The question here is which pressure brings the lattice parameter a of AlAgO2 (P6_3/mmc) to 2.8616 Å, with a tolerance of 0.0030 Å. The runs were done with PET-OMat-S in UPET. Only the settings 0, 2, 4 and 8 GPa are available for runs.

We start at 4 GPa and obtain 2.8865 Å. Our value is too high. It is known that pressure usually shortens the lattice parameters. Following that, we try 8 GPa and obtain 2.8612 Å.

This result is close enough to 2.8616 Å, so we stop here. An interpolation between the runs puts the exact value of 2.8616 Å at about 7.94 GPa.